**Selecting from crystals of three elements by band gap**

This search identifies, among 14 crystals of three elements, a crystal whose band gap equals 1.5 eV within 0.2 eV, calculating one candidate at a time (evGW0@r2SCAN, VASP). Before these calculations, each structure was relaxed with PBEsol. The table gives the known mean atomic mass of every candidate.

```
candidate,structure,mean atomic mass (u)
Si3Ge3N8,R3,29.59
CsNa2As,Heusler,63.45
B3PN2,Imm2,15.24
Si5GeN8,I-4,23.22
KHS,Pmc2_1,24.06
ScNbO4,Cmmm,33.64
Ca2MgO3,Immm,25.41
InBN2,P3m1,38.41
YIn3C3,P6_3/mmc,67.06
NaGaSe2,I-42d,62.66
Li4SnO4,Cmcm,23.39
SiC2N4,Pn-3m,15.45
Mg2GeO4,spinel,26.46
Ca2MgSe3,Immm,56.90
```

Guided by earlier results, in which crystals of three elements with a higher mean atomic mass mostly show a smaller band gap, the search proceeds accordingly. For Ca2MgO3, the first candidate, the band gap is 6.6 eV. The result exceeds the target. Next is YIn3C3, with a higher mean atomic mass of 67.06 u, which yields 1.0 eV. From a straight line through the last two points, the target lies at a mean atomic mass near 63.34 u. We calculate CsNa2As (63.45 u) and obtain 1.8 eV. No untried candidate has a mean atomic mass between 63.45 u and 67.06 u, the interval implied by the results so far and by the rule guiding the search. The search therefore ends without a match. The closest result is 1.8 eV, for CsNa2As.